The question is at which pressure the mean nearest-neighbour distance of BP (wurtzite) reaches 1.941 Å, within 0.005 Å. I answer it with GFN1-xTB calculations in tblite 0.8.0. The protocol allows runs at 0, 4, 8 and 16 GPa and at no other settings.

I begin with a run at 0 GPa and obtain 1.979 Å. So far the value is too high. It is known that pressure usually brings the atoms closer together. I therefore choose 8 GPa as the next setting and obtain 1.950 Å. Moving in the same direction, I run next at 16 GPa and obtain 1.926 Å. The search ends without a match. Neighbouring settings 8 GPa and 16 GPa bracket the target of 1.941 Å, yet both results stay outside the tolerance. I record 8 GPa as the closest, with 1.950 Å, and note that linear interpolation puts the target at about 11.0 GPa.

Below, the runs described in this protocol are given in the order in which I made them.

```
pressure (GPa)  mean nearest-neighbour distance (Å)
0                                             1.979
8                                             1.950
16                                            1.926
```